## Data on BiO2 (C2/c): density versus strain along [001] under uniaxial stress

The aim here is to find the strain along [001] under uniaxial stress at which the density of BiO2 (C2/c) reaches 9.24 g/cm³ within 0.01 g/cm³, using PBEsol calculations in VASP. Runs are available at 0, +1, +2 and +3 % and at no other settings, which means the setting in question can only be one of these.

Starting at 0 %, the calculation gives 9.45 g/cm³.
It is known that stretching a crystal usually lowers its density. With the current value too high, this pointed the search toward +2 %, and the run there gave 9.32 g/cm³.
Drawing a straight line through the two most recent points puts the target at roughly +3.2 %, and the run at +3 %, the nearest available setting, yields 9.24 g/cm³.
Since the value is within the tolerance, the search ends at this run, having used three runs in total.